### Tuning Ag2HgSiTeSe3 (Cm) to a target volume per atom by way of the biaxial strain in the (010) plane

This search looks for the biaxial strain in the (010) plane that brings the volume per atom of Ag2HgSiTeSe3 (Cm) to 26.98 Å³, within 0.04 Å³, using HSE06 in VASP 6.6.1. We can run at -1.5, -0.75, 0, +0.75 and +1.5 %, nothing in between.

A first calculation at 0 % yields 27.33 Å³.

Next run: -1.5 %, chosen because the value is too high and stretching a crystal usually gives it more volume. It gives 26.96 Å³. This is within the tolerance, so the search ends.